Which of the crystals of space group C2/m comes closest to a target transverse speed of sound

The question is which of 10 crystals of space group C2/m has a transverse speed of sound of 4.398 km/s, within 0.070 km/s. The transverse speed of sound is calculated with PET-OMat-S in UPET, one candidate at a time. The table below lists the mean nearest-neighbour distance of each candidate, as known from earlier calculations.

| candidate | mean nearest-neighbour distance (Å) |
|---|---|
| AlGaSe3 | 2.47 |
| CoNi4Si10 | 2.33 |
| HfTaNb2N4 | 2.19 |
| W5Mo2 | 2.75 |
| TaPt5 | 2.76 |
| Li2AlGaO4 | 1.99 |
| NiWSi4 | 2.37 |
| Hf2TaNb2C5 | 2.26 |
| CuAgPd2 | 2.70 |
| Co4Ir | 2.48 |

For crystals of space group C2/m, earlier results suggest that a larger mean nearest-neighbour distance usually comes with a lower transverse speed of sound, so the choice follows that trend.

1. For NiWSi4, the first candidate, the calculation gives 2.960 km/s.
2. With the last result too low, Li2AlGaO4 follows (mean nearest-neighbour distance 1.99 Å, which is smaller), and it gives 4.378 km/s.

With that, the search is over, since this crystal meets the target within tolerance.